## Tuning the ionisation energy of BiSbSe3 (single layer) by biaxial strain in its plane

Calculations with PBE in GPAW are used to find the biaxial strain in its plane that gives BiSbSe3 (single layer) an ionisation energy of 5.688 eV, with a tolerance of 0.005 eV. Runs are available at 0, +1, +2 and +3 % and at no intermediate or further settings.

The first run, at +3 %, gives 5.719 eV. With the first run at the edge of the range giving too high a value, the search could only move in one direction. +1 % was therefore used next and gave 5.660 eV.

From the last two runs, a linear estimate gives roughly +1.9 %. The next run is therefore at +2 %, the nearest possible setting, and gives 5.690 eV. The result is within the tolerance, which ends the search. In total, three runs were needed.